The question addressed here is at which biaxial strain in its plane the minimum direct gap of Sn5SeS9 (single layer) reaches 1.17 eV, within 0.01 eV, and calculations with GPAW at the PBEsol level are used to answer it. In practice this question can only be addressed at 0, +1, +2 and +3 %, since these are the only settings at which runs are possible.

Starting at +2 %, one obtains 1.20 eV.

This value is too high, and since a single run cannot show which direction to take, a second run is made at +3 %, giving 1.24 eV.

A straight line through the last two runs reaches the target at about +1.2 %, and the nearest available setting, +1 %, gives 1.17 eV.

The result is therefore close enough to the target, and the search concluded after three runs.

The following table gathers all of the runs just described, kept in their original sequence.

```json
[
  {"strain (%)": 2, "minimum direct gap (eV)": 1.20},
  {"strain (%)": 3, "minimum direct gap (eV)": 1.24},
  {"strain (%)": 1, "minimum direct gap (eV)": 1.17}
]
```